We search 12 lead-doped crystals that contain arsenic for one with a change in volume per atom of 2.41 %, within 0.06 %. One candidate at a time is calculated with PBEsol in GPAW.

The table below lists the distance to the site's neighbours for each candidate. These values come from earlier calculations.

| candidate | crystal structure | defect | mean distance to neighbours (Å) |
|---|---|---|---|
| Al2InAsP2 | P3m1 | Pb-doped, cell of 24 atoms | 2.664 |
| AlGa4As5 | I-4 | Pb-doped, cell of 40 atoms | 2.707 |
| AlInAsP | Pm | Pb-doped, cell of 24 atoms | 2.701 |
| In3Sb2As | P3m1 | Pb-doped, cell of 24 atoms | 2.870 |
| GaInAs2 | R3m | Pb-doped, cell of 28 atoms | 2.719 |
| Ga8SbAs7 | R3m | Pb-doped, cell of 48 atoms | 2.721 |
| Ga4SbAs3 | P3m1 | Pb-doped, cell of 32 atoms | 2.767 |
| Al3Ga4As7 | R3m | Pb-doped, cell of 42 atoms | 2.731 |
| AlGaInAs3 | Pm | Pb-doped, cell of 24 atoms | 2.734 |
| Al4As3P | Pmm2 | Pb-doped, cell of 32 atoms | 2.733 |
| AlIn2As3 | Imm2 | Pb-doped, cell of 30 atoms | 2.745 |
| Al3BiSbAs | P3m1 | Pb-doped, cell of 24 atoms | 2.861 |

For lead-doped crystals that contain arsenic, earlier results give a useful rule: when the distance to the site's neighbours is larger, the change in volume per atom is mostly larger too. The choice below follows this rule.

The first calculation is for Pb-doped Ga8SbAs7 and gives 1.76 %. The value is short of the target, so a crystal with a larger distance to the site's neighbours comes next. For Pb-doped Ga4SbAs3, with 2.767 Å, the result is 2.44 %. This result is within the tolerance, so this is the crystal being sought.